The goal is a minimum direct gap of 5.18 eV, within 0.02 eV, for Si3Ge3N8 (C2), and the setting we vary is the biaxial strain in the (010) plane. All runs use PBE0@PBE in GPAW 26.7.0. These calculations start from structures that had already been relaxed with PBE. Runs are only possible at the following settings: -2.4, -1.2, 0, +1.2 and +2.4 %.

At +1.2 %, the first calculation yields 4.92 eV. That is below the target. To see which way the value moves, we also ran at -1.2 % and obtained 5.19 eV. The result is within the tolerance, which completes the search after two runs.